Among 12 antimony-doped crystals, we want the one whose substitution energy lies within 0.10 eV of 0.54 eV. We calculate the substitution energy for one candidate at a time with PBEsol, using the unnamed code.

The distances to the site's neighbours of the candidates, known from earlier calculations, are as follows:

| candidate | crystal structure | defect | mean distance to neighbours (Å) |
|---|---|---|---|
| TiSiC2 | R3m | Sb-doped, −1% biaxial strain in the (0001) plane, cell of 64 atoms | 2.09 |
| WMoN2 | Pmc2_1 | Sb-doped, cell of 32 atoms | 2.34 |
| Co3PdSi3Ge | R3 | Sb-doped, cell of 32 atoms | 2.71 |
| Bi | R-3m | Sb-doped, cell of 32 atoms | 3.23 |
| Ge7Pb | Pmm2 | Sb-doped, cell of 32 atoms | 2.77 |
| Ca3Zn2Cu2P4 | P-3m1 | Sb-doped, cell of 33 atoms | 2.49 |
| Ti4Si5Ge3 | C2 | Sb-doped, cell of 36 atoms | 2.77 |
| AuSn4 | C2/c | Sb-doped, cell of 30 atoms | 2.97 |
| ZnCdSn2O6 | R3 | Sb-doped, cell of 40 atoms | 2.04 |
| HfPbO3 | Pbam | Sb-doped, cell of 40 atoms | 2.45 |
| Ge2Sn4Te3Se3 | Pm | Sb-doped, cell of 24 atoms | 3.04 |
| BeCd3S4 | P-43m | Sb-doped, cell of 32 atoms | 2.40 |

Among antimony-doped crystals, a larger distance to the site's neighbours has mostly gone with a lower substitution energy in earlier results, and this guides which candidate to try next.

1. We start with Sb-doped ZnCdSn2O6. It gives 1.20 eV.
2. Since the value is too high, the next choice is Sb-doped TiSiC2, whose distance to the site's neighbours of 2.09 Å is larger. It yields 2.61 eV.
3. With Sb-doped TiSiC2, the value moved further from the target, which the rule of thumb did not predict. Distance to the site's neighbours alone is not enough, so we keep searching. Since the value is too high, the next choice is Sb-doped Co3PdSi3Ge, whose distance to the site's neighbours of 2.71 Å is larger. It yields 1.54 eV.
4. Too high. We move to a crystal with a larger distance to the site's neighbours, namely Sb-doped AuSn4 (2.97 Å), which gives 0.21 eV.
5. Too low. We move to a crystal with a smaller distance to the site's neighbours, namely Sb-doped Ge7Pb (2.77 Å), which gives 0.47 eV.

That result is within the tolerance, so this crystal is the one sought.